### On the strain along [100] under uniaxial stress required for a chosen mean nearest-neighbour distance in TlPd5As (P4/mmm)

We determine the strain along [100] under uniaxial stress at which the mean nearest-neighbour distance of TlPd5As (P4/mmm) reaches 2.576 Å to within 0.001 Å, using PBEsol calculations in VASP 6.6.1. The settings considered here are limited to -2, -1, 0, +1 and +2 %.

An initial run at 0 % yields 2.580 Å.

The present value is too high. Because stretching a crystal usually moves its atoms apart, the appropriate next setting is -1 %, and this yields 2.576 Å.

Agreement with 2.576 Å is thus achieved within the tolerance, concluding the search after two runs.